Target band gap: a search over crystals of space group R32

Among 11 crystals of space group R32, which reaches a band gap of 1.77 eV to within 0.09 eV? Calculations with VASP 6.6.1 at the PBE level, one crystal at a time, decide it.

Each candidate's mean nearest-neighbour distance, from earlier calculations:

| candidate | mean nearest-neighbour distance (Å) |
|---|---|
| YAl2InO6 | 1.96 |
| Ni3S2 | 2.26 |
| ZrIn2PbO6 | 2.10 |
| AlIn2BO6 | 1.67 |
| Ag2Au3Bi | 2.91 |
| SrTiAl2O6 | 1.92 |
| LaSc2BiO6 | 2.16 |
| YAl5N6 | 1.93 |
| SrSnBi2O6 | 2.15 |
| VCrO3 | 1.97 |
| Ta3Nb3P2C4 | 2.21 |

The choice is guided by earlier results for crystals of space group R32: where the mean nearest-neighbour distance is larger, the band gap is mostly smaller.

1. First up is AlIn2BO6: 2.08 eV.
2. Since the value is too high, we pick SrTiAl2O6 with its larger mean nearest-neighbour distance (1.92 Å) and obtain 1.85 eV.

The result is within tolerance, so this is the crystal sought, and the search ends after two runs.